### Tuning the width of the top valence band of BP (zinc blende) by pressure

To see at which pressure BP (zinc blende) attains a width of the top valence band of 7.02 eV, within 0.04 eV, we run a sequence of calculations with r2SCAN in the unnamed plane-wave code. We should keep in mind that runs can only be made at the following settings: -2, -1, 0, 1.8, 3, 4.2, 7, 9, 15, 18, 30, 45, 50, 60, 75 and 100 GPa.

Starting at -1 GPa, we find 5.71 eV.

That is too low, and from one run we cannot tell which way to go. So we try 18 GPa as well, which gives 6.29 eV.

If we draw a straight line through the last two points, it meets the target near 41.9 GPa. We take 45 GPa, the closest setting we have, and obtain 6.92 eV.

Treating the last two runs as lying on a straight line, the target falls at about 49.3 GPa. At 50 GPa, the nearest available setting, we find 7.02 eV.

This meets the target: at 50 GPa the value is 7.02 eV, after four runs in all.